## Share of Au replaced by Ag and the lattice parameter c of RbAuC2N2 (R-3)

Calculations with PBE in VASP were run to find the share of Au replaced by Ag that brings the lattice parameter c of RbAuC2N2 (R-3) to 26.85 Å, within 0.02 Å. For this search, the permitted settings are 0, 33.3, 66.7 and 100 % and no others.

At 66.7 %, the first run gives 26.72 Å. Since the value is too low and the direction is not yet known, a second run follows at 100 %, giving 26.84 Å. Since the result falls within the tolerance of the target, the search ends.